### Determining the strain along [1-100] under uniaxial stress that yields a target uniaxial stress in CdSnS2 (R3m)

At which strain along [1-100] under uniaxial stress does the uniaxial stress of CdSnS2 (R3m) come to -0.224 GPa, within a tolerance of 0.050 GPa? Calculations with PBE+D3(BJ), carried out in VASP, are used to answer this. Runs were possible at -1.5, -0.75, +0.75 and +1.5 % only, and the discussion below is confined to these settings.

As a starting point, the calculation at +0.75 % gives 0.238 GPa.
At -0.75 %, the calculation gives -0.241 GPa. This setting was selected because the preceding value was too high and because more stretching needs more tensile stress.
This is sufficiently close to the target value of -0.224 GPa, and the search ends here.